The aim is to find the strain along [1-100] under uniaxial stress at which the band gap of WMo3Te8 (P-6m2) equals 0.72 eV to within 0.01 eV. I use r2SCAN+rVV10 calculations carried out with the unnamed code. Before these calculations, I relaxed the crystal structures with a different method, rVV10. Only the settings 0, +1, +2 and +3 % could be computed, so the answer has to be chosen from among them.

I start at 0 % and obtain 0.82 eV. I began at an extreme of the setting range and obtained a value above the target. That left settings on one side only, and I continued with +1 %, which yielded 0.80 eV. The last step helped but did not go far enough. A run further on, at +2 %, yields 0.77 eV. The last two runs, joined by a straight line, put the target at roughly +3.7 %. At +3 %, the nearest available setting, I find 0.72 eV. This is close enough to 0.72 eV to meet the tolerance, and I stopped there.